Target: a strain normal to the plane of -1.4 % for MnSnO3 (R-3), within 0.3 %. Variable: biaxial strain in the (0001) plane. Method: PBE in VASP. The available settings are limited to -3, -1.5, +1.5 and +3 %.

At -3 % the result is 3.1 %. The result so far is too high, and a crystal that is stretched in a plane usually gets thinner across it. This points to -1.5 %, which gives 1.5 %. The last two runs, joined by a straight line, put the target near +1.2 %. The run at +1.5 %, the closest setting available, gives -1.5 %. This meets the target of -1.4 % within tolerance, so no further runs are needed.